I now ask what biaxial strain in the (0001) plane brings the minimum direct gap of Ga8Se7S (P3m1) to 1.07 eV, allowing a tolerance of 0.02 eV. To find out, I carried out a series of PBE+D3(BJ) calculations in GPAW 26.7.0. Calculations are available only at the following settings: -1, -0.5, 0, +0.5 and +1 %.

A first calculation at 0 % yields 0.83 eV.

As the value is too low and its dependence on the setting is not yet known, I made a second run at +0.5 %. It gives 0.72 eV.

Drawing a straight line through the two most recent points, I expect the target at about −1.09 %. The nearest setting I can use is −1 %, giving 1.06 eV.

The result falls within the tolerance, and three runs were enough to reach it.